I looked for the strain along [0001] under uniaxial stress at which the uniaxial stress of Ti (P6/mmm) comes to 4.4 GPa, within 0.5 GPa, using HSEsol in the unnamed code. The available settings for runs are -1.5, -0.75, +0.75 and +1.5 %, and no others.

I started at −0.75 %, which gives −2.3 GPa.

The value so far is too low. Since more stretching needs more tensile stress, the next run was +1.5 %, which gave 4.3 GPa. That is within the tolerance of the target, so the search ends here.